This memo tracks a search: for SiGe3O8 (C2/m), what share of Ge replaced by Sn brings the lattice parameter a to 9.0115 Å within 0.0500 Å? Each run uses MACE-MPA-0+D3(BJ) in MACE. We can run the calculations at 0, 33.3, 66.7 and 100 % and at no other settings.

We start at 0 % and get 8.7512 Å. Too low at the very first setting, which was already at the edge of the range. So the search can only continue on one side, and 66.7 % is the next stop. It returns 8.9204 Å.

That moved toward the target but fell short, so we push on to 100 % and get 9.1621 Å. Bottom line: no available setting meets the tolerance. The results for neighbours 66.7 % and 100 % sit on either side of 9.0115 Å. The nearer one is 66.7 %, at 8.9204 Å, and a straight-line fit between the two reaches the target at about 79 %.